Screening crystals of two elements by bulk modulus

Which of 8 crystals of two elements has a bulk modulus of 168 GPa, within 10 GPa? Candidates are calculated one at a time, using LDA in the unnamed plane-wave code. Each candidate has a volume per atom from earlier calculations. These are listed below.

```
candidate   structure  volume per atom (Å³)
TiO2         I4_1/amd                 11.03
SiO2         P4_12_12                 14.06
TaC         rock salt                 10.74
RuB2             Pmmn                  8.68
NiGe             Pnma                 12.73
TeO2       P2_12_12_1                 13.97
CoSn2          I4/mcm                 17.29
ZrSi2            Cmcm                 16.02
```

Earlier results for crystals of two elements show a trend. Those with a larger volume per atom mostly have a lower bulk modulus. This guides the choice.

The search starts with CoSn2. The result is 128 GPa.

That is too low. The next candidate has a smaller volume per atom: ZrSi2, at 16.02 Å³. It gives 138 GPa.

By a linear estimate, the target lies near a volume per atom of 12.21 Å³. The next candidate is NiGe (12.73 Å³), the closest left. It gives 165 GPa.

This crystal meets the target of 168 GPa. The search stops.